# A target band gap among crystals of space group P-4m2

The task is to find which of 10 crystals of space group P-4m2 has a band gap of 1.9 eV, within 0.1 eV. The band gap is calculated with AM05 in Quantum ESPRESSO, one candidate at a time. Before these calculations were made, the structures were relaxed with PBE, a different method.

Before any calculation, we have the mean atomic mass of each candidate, as listed below.

```json
[
  {"candidate": "HfTiO4", "mean atomic mass (u)": 48.4},
  {"candidate": "In2AsP", "mean atomic mass (u)": 83.9},
  {"candidate": "AlInBi2", "mean atomic mass (u)": 139.9},
  {"candidate": "AlInAs2", "mean atomic mass (u)": 72.9},
  {"candidate": "Cd2SeS", "mean atomic mass (u)": 84.0},
  {"candidate": "ScNbO4", "mean atomic mass (u)": 33.6},
  {"candidate": "HfGeO4", "mean atomic mass (u)": 52.5},
  {"candidate": "LaNbO4", "mean atomic mass (u)": 49.3},
  {"candidate": "Al2AsP", "mean atomic mass (u)": 40.0},
  {"candidate": "HfNbO4", "mean atomic mass (u)": 55.9}
]
```

Among crystals of space group P-4m2, a higher mean atomic mass has mostly gone together with a smaller band gap in earlier results, and the search makes use of this.

For HfGeO4, the first candidate, the calculation gives a band gap of 0.9 eV. The value falls short, so we pick ScNbO4, whose mean atomic mass is lower at 33.6 u. It yields 1.9 eV. Its result lies within the tolerance of the target, so this is the crystal sought, found after two runs.